Finding the thickness of a hydrogen-capped film with (110) faces at which SnC (zinc blende) attains a chosen ionisation energy

At what thickness of a hydrogen-capped film with (110) faces does SnC (zinc blende) reach an ionisation energy of 4.629 eV, within 0.020 eV? I addressed this with a series of PBE calculations in GPAW. All calculations start from structures that I relaxed previously with PBEsol. Calculations can be carried out only at the following settings: 3.6, 5.3, 7.1 and 8.9 Å.

The first run, at 3.6 Å, gave 4.914 eV.

Starting from an extreme setting gave a value that was too high. With every remaining setting on one side, 5.3 Å was tried next, and the result was 4.620 eV. This lies within the tolerance around the target of 4.629 eV, so I ended the search after two runs.